# Looking through crystals that contain bromine for a set value of band gap

We have 12 crystals that contain bromine and want the one whose band gap is 4.30 eV, give or take 0.20 eV. Using PBE+D3(BJ) in VASP 6.6.1, we compute the band gap candidate by candidate.

The table below gives the mean atomic mass of each candidate, which is known beforehand.

```
candidate,mean atomic mass (u)
Bi2Br3 (P-3m1),131.5
TlBr (rock salt),142.1
HBr (Cmc2_1),40.5
Se3Br (I4/mmm),79.2
CsSnBr3 (cubic perovskite),98.3
Cs2AgBiBr6 (Fm-3m),106.2
ZnW2Br4 (P-3m1),107.5
HCBr3 (P6_3),50.5
WBrCl3O (P1),64.3
CsBr (rock salt),106.4
Cs2Br (CdI2 type),115.2
KBr (rock salt),59.5
```

The choice is guided by earlier results for crystals that contain bromine, in which those with a higher mean atomic mass mostly have a smaller band gap. The first candidate, HBr, comes out at 4.73 eV. Above the target, so we choose KBr, whose mean atomic mass of 59.5 u is higher, and obtain 4.48 eV. That matches 4.30 eV within the tolerance, so this crystal is our answer.